Crystals of space group P3m1 with a given formation energy

The search seeks, among 10 crystals of space group P3m1, one with a formation energy of -0.316 eV/atom to within 0.030 eV/atom, calculating each candidate in turn with SOGGA in VASP.

Earlier calculations provide the volume per atom for every candidate, as shown below.

| candidate | volume per atom (Å³) |
|---|---|
| ZnCuO2 | 11.46 |
| ZnCuTe2 | 25.60 |
| Al3GaIn2As6 | 24.34 |
| Al3GaIn2P6 | 21.77 |
| Ti2Ta2CN | 12.87 |
| Al3GaIn2N6 | 12.15 |
| Al3GaIn2Sb6 | 30.58 |
| AlGa2AsN2 | 13.96 |
| Ga2InAsN2 | 16.08 |
| Ta2V2CN | 11.96 |

For crystals of space group P3m1, earlier results indicate that the formation energy mostly rises with the volume per atom: a larger volume per atom usually means a higher formation energy. This informs the selection.

Calculation begins with Al3GaIn2Sb6, whose formation energy is -0.011 eV/atom. Too high, so the search turns to a smaller volume per atom, choosing Al3GaIn2As6 (24.34 Å³), which gives -0.239 eV/atom. A straight line through the last two results puts the target at a volume per atom of about 22.23 Å³. Of those left, Al3GaIn2P6 comes nearest (21.77 Å³) and gives -0.324 eV/atom. It is thus the crystal sought, found after three runs.